## Selection of a crystal from crystals of space group C2/c by its maximum zone-centre phonon frequency without LO shift

Which of 12 crystals of space group C2/c has a maximum zone-centre phonon frequency without LO shift of 452 cm⁻¹, within 20 cm⁻¹? This was determined by calculating the maximum zone-centre phonon frequency without LO shift of one candidate at a time in UPET 0.3.1 with PET-OMat-S. Earlier calculations provide bulk modulus for all candidates, as summarised below.

| candidate | bulk modulus (GPa) |
|---|---|
| Sr2MnO3 | 67.81 |
| VWN2 | 345.81 |
| AlCuW2O8 | 155.10 |
| RbFeTe2 | 12.39 |
| BiO2 | 65.67 |
| In2AuSb2 | 58.10 |
| HfSiGe | 124.39 |
| Sc2AlN3 | 208.78 |
| SrCoGe2O6 | 93.39 |
| Pt4B3 | 202.89 |
| Ni2Pd | 188.59 |
| KFeTe2 | 13.61 |

Since earlier results for crystals of space group C2/c show that a higher maximum zone-centre phonon frequency without LO shift is mostly found together with a higher bulk modulus, the candidates were chosen accordingly.

The first candidate is Ni2Pd, for which a maximum zone-centre phonon frequency without LO shift of 264 cm⁻¹ is obtained. To bring the result up, Sc2AlN3 was tried, having a higher bulk modulus of 208.78 GPa. It gives 676 cm⁻¹. A straight line through the last two results puts the target at a bulk modulus of about 197.80 GPa. Of the remaining candidates, Pt4B3 comes nearest (202.89 GPa), and it gives 668 cm⁻¹. No crystal meeting the criterion was identified in three runs. The required bulk modulus is estimated to lie between 188.59 GPa and 202.89 GPa, judging from the results obtained and the rule followed in the search. None of the candidates not yet computed has a value in that range. The best result was recorded for Ni2Pd: 264 cm⁻¹.